At what share of As replaced by P does the volume per atom of Ga3In3SbAs5 (Pm) come to 26.09 Å³, within a tolerance of 0.10 Å³? Calculations with PET-OMat-S in UPET 0.3.1 are used to find out. Calculations for this entry are available only at 0, 20, 60, 80 and 100 %.

Starting at 80 %, the calculation gives 25.54 Å³. This is too low, and since a single run does not show which way to go, a second one is made at 100 %, giving 25.02 Å³. A linear estimate from the last two results puts the target near 59 %, so the next run is at 60 %, the closest setting available, and gives 26.08 Å³. With this the result falls inside the tolerance, so no further runs are needed.

Below, the same runs are set out one per row, following the order in which they were made.

\begin{tabular}{lr}
\hline
share replaced (\%) & volume per atom (Å³) \\
\hline
80 & 25.54 \\
100 & 25.02 \\
60 & 26.08 \\
\hline
\end{tabular}